At which number of layers does the minimum direct gap of GaSe (P-6m2) come to 1.554 eV, within 0.050 eV? Calculations with PBE+D3(BJ) in GPAW answer the question. For this question, the data set offers runs at 1, 2, 3 and 4 layers and nowhere else.

At 1 layer, the first calculation yields 2.159 eV.

A value that is too high at the outermost setting leaves only one direction open. The search therefore tries 2 layers next and obtains 1.549 eV. With this result inside the tolerance, the search is complete.